Tuning the minimum direct gap of KMgF3 (cubic perovskite) through the biaxial strain in the (001) plane

To find where the minimum direct gap of KMgF3 (cubic perovskite) equals 7.396 eV within 0.020 eV, we vary the biaxial strain in the (001) plane and calculate each setting with WC in FLEUR. Before these calculations, the crystal structures are relaxed with PBEsol. We compute this quantity only at 0, +1, +2 and +3 %.

The search begins at +2 %, which yields 7.297 eV.

A second run at +3 % gives 7.190 eV. It is needed because the first value is too low and one run does not show which way to move.

From a linear estimate, the target lies at about +1.1 %. The nearest setting we can use is +1 %, and it yields 7.402 eV.

This run satisfies the tolerance and completes the search.